Biaxial strain in the (0001) plane as a control parameter for the density of Hf3Al3C5 (P6_3/mmc)

Calculations at the PBE level with VASP were used to find the biaxial strain in the (0001) plane for which the density of Hf3Al3C5 (P6_3/mmc) equals 8.46 g/cm³ to within 0.01 g/cm³. Only the settings -0.5, 0, +0.5 and +1 % could be sampled in the calculations.

The first calculation, performed at −0.5 %, yielded 8.58 g/cm³. The value obtained so far was too high. Since stretching a crystal usually lowers its density, the search moved to 0 %, which gave 8.52 g/cm³.

From a straight line through the two most recent points, the target is expected at about +0.50 %. The run at +0.5 %, the nearest available setting, yielded 8.46 g/cm³. With this value, the target is reproduced within the tolerance, and the search was terminated.